We search for the biaxial strain in the (11-20) plane that brings the volume per atom of Cd4Hg2SeS5 (P3m1) to 25.577 Å³, with a tolerance of 0.070 Å³. Each run uses PET-OMAD-S+D3(BJ) in UPET. The calculations can be set up for the following settings and no others: 0, +1.5, +3 and +4.5 %.

Starting at 0 % gives 24.716 Å³.

So far the result is too low. We know that stretching a crystal usually gives it more volume. This points to +3 % as the next setting, which gives 25.357 Å³.

Fitting a straight line to the last two results puts the target near +4.0 %. The run at +4.5 %, the nearest setting, gives 25.719 Å³.

The search ends without a setting inside the tolerance. The results for +3 % and +4.5 %, which are neighbours, enclose the target of 25.577 Å³. Of these, +4.5 % comes closest with 25.719 Å³. Drawing a straight line between them gives about +3.9 % for the target.